We look for the biaxial strain in the (001) plane at which the Fermi velocity of Ti3Zn (Pmm2) reaches 1.50 ×10⁵ m/s, within 0.01 ×10⁵ m/s, using PBE in VASP. Any run has to use one of -1.5, -0.75, 0, +0.75 and +1.5 %.

Starting at 0 %, the calculation yields 1.43 ×10⁵ m/s.

Too low so far. To find the right direction, a second run at -1.5 % is made, giving 1.50 ×10⁵ m/s. Since this falls within the tolerance, no further run is needed.